Calculations with PET-MAD-S 1.6+D3(BJ) in UPET 0.3.1 are run on one candidate at a time to find which of 15 crystals of space group P2/m has a mean nearest-neighbour distance of 3.200 Å, within 0.030 Å. The table below gives the mean atomic mass of each candidate, which was already known before the search began.

| candidate | mean atomic mass (u) |
|---|---|
| AsPTe3 | 98 |
| SnPb3I8 | 146 |
| Hf3TiS8 | 70 |
| GeSn3Se8 | 88 |
| CaPbI4 | 126 |
| ZrHfS4 | 66 |
| Na3Li3I2Cl4 | 40 |
| MgZnBr4 | 68 |
| BiSbTe3 | 143 |
| HfPtSe4 | 115 |
| ScAg2BiS4 | 75 |
| CaCdI4 | 110 |
| YSc2InN4 | 44 |
| Zr2HfSnS8 | 61 |
| YAl5N6 | 26 |

Since earlier results for crystals of space group P2/m show that those with a higher mean atomic mass mostly also have a larger mean nearest-neighbour distance, the mean atomic mass served as a guide in choosing the next candidate. The search starts with MgZnBr4, whose mean nearest-neighbour distance comes out at 2.627 Å. Since the value lies below the target, the search moves to a higher mean atomic mass and takes CaPbI4 (126 u), which yields 3.149 Å. Drawing a straight line through the two most recent results places the target near a mean atomic mass of 132 u. The nearest remaining candidate is BiSbTe3 (143 u), which yields 3.044 Å. The result for BiSbTe3 moved away from the target, against the rule of thumb, which shows that the mean atomic mass is not all that matters. The search continues from here. Being below the target, this calls for a higher mean atomic mass. The next candidate is therefore SnPb3I8, whose mean atomic mass of 146 u leads to 3.216 Å. With this the search ended, since this crystal meets the target of 3.200 Å, after four runs in total.